To find the share of Sn replaced by Hf giving SnS2 (Fd-3m) a mean nearest-neighbour distance of 2.5403 Å (tolerance 0.0008 Å), a series of PBEsol calculations was carried out in VASP. The settings open to calculation are limited to 0, 25, 50, 75 and 100 %.

The search begins at 0 %, which gives 2.5721 Å. With the first result too high at an end of the range, only one side of the settings was left to try. Setting 25 % came next and yielded 2.5564 Å. A straight line through the last two runs reaches the target at about 51 %. The nearest available setting is 50 %, which gives 2.5400 Å. That is close enough to the target of 2.5403 Å, and the search stops after three runs.